This section seeks, among 9 hafnium-doped crystals that contain silicon, one whose change in volume per atom is 1.27 % within 0.03 %. Each candidate is calculated in turn with PBEsol in the unnamed code. The table below lists the distance to the site's neighbours of each candidate, taken from earlier calculations.

| candidate | crystal structure | defect | mean distance to neighbours (Å) |
|---|---|---|---|
| TiSi2 | Fddd | Hf-doped, cell of 36 atoms | 2.7139 |
| Ti2CuAuSi4 | P-4m2 | Hf-doped, cell of 32 atoms | 2.8069 |
| Ti2SiGe | P2_1/m | Hf-doped, cell of 32 atoms | 2.6729 |
| TiNbSi4 | F222 | Hf-doped, cell of 36 atoms | 2.8673 |
| Nb3Si | Pm-3n | Hf-doped, cell of 32 atoms | 2.9697 |
| ZrTiSi4 | Amm2 | Hf-doped, cell of 30 atoms | 2.7200 |
| BaMg2Zn2Si3 | P-4m2 | Hf-doped, cell of 32 atoms | 3.2703 |
| W3MoSi8 | P2/m | Hf-doped, cell of 24 atoms | 2.6519 |
| Ti3VSi4 | Pmmm | Hf-doped, cell of 32 atoms | 2.7875 |

Among hafnium-doped crystals that contain silicon, a larger distance to the site's neighbours has mostly gone with a smaller change in volume per atom in earlier results, and the choice of candidates follows this.

1. For Hf-doped ZrTiSi4, the first candidate, the change in volume per atom comes out as 1.35 %.
2. Since the value is too high, a crystal with a larger distance to the site's neighbours is chosen next. This is Hf-doped Ti3VSi4, with 2.7875 Å, and it gives 1.34 %.
3. The last two results, joined by a straight line, point to a distance to the site's neighbours of about 3.2600 Å. With 3.2703 Å, Hf-doped BaMg2Zn2Si3 comes closest of the remaining candidates. Its result is -3.74 %.
4. A straight line through the last two results puts the target at a distance to the site's neighbours of about 2.7942 Å. Of the candidates left, Hf-doped Ti2CuAuSi4 comes nearest at 2.8069 Å, and it gives 1.28 %.

With this result inside the tolerance, the search among crystals ends after four runs.